## Searching crystals of space group I4/mmm that contain boron for a given volume per atom

Question: which of 14 crystals of space group I4/mmm that contain boron has a volume per atom of 24.8 Å³, within 0.5 Å³? The volume per atom is calculated with PBE in VASP, one candidate at a time. Known beforehand is the mean atomic mass of every candidate:

| candidate | mean atomic mass (u) |
|---|---|
| LiB4O2 | 12 |
| NaB12 | 12 |
| TlB2 | 75 |
| Li3B4 | 9 |
| Pr2B | 98 |
| InB3 | 37 |
| IrB3 | 56 |
| SiB5 | 14 |
| BP3 | 26 |
| B5P3 | 18 |
| Si4B | 25 |
| Na3B | 20 |
| In3B2H3 | 46 |
| B3C | 11 |

In earlier results for crystals of space group I4/mmm that contain boron, mean atomic masses and volumes per atom mostly rise together. A higher mean atomic mass thus suggests a larger volume per atom.

1. For B5P3, the first candidate, the volume per atom is 8.9 Å³.
2. The result is below the target. A higher mean atomic mass is needed, so TlB2 (75 u) comes next and gives 14.1 Å³.
3. To raise the result, the next crystal has a higher mean atomic mass: Pr2B, 98 u, giving 24.7 Å³.

This crystal meets the target 24.8 Å³, and the search ends.